To find the biaxial strain in the (001) plane that gives CuAu2Sn3 (C2/m) a density of 9.86 g/cm³ (within 0.01 g/cm³), we ran a series of PBE calculations in CP2K 2026.2. Keep in mind that the calculations are available at 0, +0.5, +1 and +1.5 % and at no other settings.

Run 1 is at +1.5 % and yields 9.80 g/cm³. At this point the result is too low. It is known that stretching a crystal usually lowers its density. Following that, the next run uses +0.5 %, and the value there is 9.90 g/cm³.

A linear estimate from the last two runs puts the target near +0.90 %. We run at +1 %, the closest available setting, and get 9.85 g/cm³. This falls inside the tolerance, so no further runs are needed. In total the search took three runs.